At which share of Mo replaced by Hf does the lattice parameter a of WMo3Se8 (Pmm2) come to 3.271 Å, within a tolerance of 0.010 Å? To answer this, a series of PBE+D3(BJ) calculations was run in GPAW 26.7.0. Calculations are available only at 0, 33.3, 66.7 and 100 %, so the answer can be given only in terms of these settings.

The first run, at 33.3 %, gives 3.349 Å. Since the result is too high and the direction of change is not yet known, a second run is carried out at 66.7 %, which yields 3.419 Å. Turning back, since the last step went the wrong way, the next run at 0 % gives 3.276 Å. Since this agrees with the target of 3.271 Å within the tolerance, no further runs are needed.

Taken together, the runs of this section appear in the following table in chronological order.

<table>
<tr><th>share replaced (%)</th><th>a (Å)</th></tr>
<tr><td>33.3</td><td>3.349</td></tr>
<tr><td>66.7</td><td>3.419</td></tr>
<tr><td>0</td><td>3.276</td></tr>
</table>